# Matching a required Young's modulus within a set of crystals of three elements

Our goal is a crystal with a Young's modulus of 89.73 GPa, allowing 6.00 GPa either way. There are 12 crystals of three elements to choose from, and each calculation, done with SevenNet-0 in SevenNet, covers one of them.

Earlier calculations give the mean nearest-neighbour distance for each candidate, as listed here.

```json
[
  {"candidate": "ThOs2Ge2", "structure": "I4/mmm", "mean nearest-neighbour distance (Å)": 2.6430},
  {"candidate": "Mg6ZnS7", "structure": "R-3m", "mean nearest-neighbour distance (Å)": 2.5997},
  {"candidate": "Tl2PBr", "structure": "P4/mmm", "mean nearest-neighbour distance (Å)": 3.2075},
  {"candidate": "ZrGeO4", "structure": "P2_12_12", "mean nearest-neighbour distance (Å)": 1.9432},
  {"candidate": "TiMnO4", "structure": "Cmmm", "mean nearest-neighbour distance (Å)": 1.9298},
  {"candidate": "Zn3Cu2O5", "structure": "R3m", "mean nearest-neighbour distance (Å)": 1.9824},
  {"candidate": "NiCu2Ag", "structure": "P2", "mean nearest-neighbour distance (Å)": 2.6123},
  {"candidate": "Ca3GeS", "structure": "Pm-3m", "mean nearest-neighbour distance (Å)": 2.8501},
  {"candidate": "VNiPt", "structure": "Imm2", "mean nearest-neighbour distance (Å)": 2.5981},
  {"candidate": "TaNb2C3", "structure": "Cm", "mean nearest-neighbour distance (Å)": 2.2346},
  {"candidate": "HoPtBi", "structure": "P4_2/mmc", "mean nearest-neighbour distance (Å)": 2.9398},
  {"candidate": "MgTa2O6", "structure": "Cmmm", "mean nearest-neighbour distance (Å)": 1.9669}
]
```

Among crystals of three elements, a larger mean nearest-neighbour distance has mostly gone with a lower Young's modulus in earlier results, which tells us where to look.

We start with Tl2PBr, which gives 21.25 GPa. This is too low, so a crystal with a smaller mean nearest-neighbour distance is chosen next: Ca3GeS, with a mean nearest-neighbour distance of 2.8501 Å. It gives 63.39 GPa. Using a linear estimate through the last two points, we aim for a mean nearest-neighbour distance of about 2.6267 Å. That leads us to NiCu2Ag, with 2.6123 Å, and the result is 89.34 GPa. The calculation for NiCu2Ag gives 89.34 GPa, which meets the target of 89.73 GPa. In all, the search needed three runs.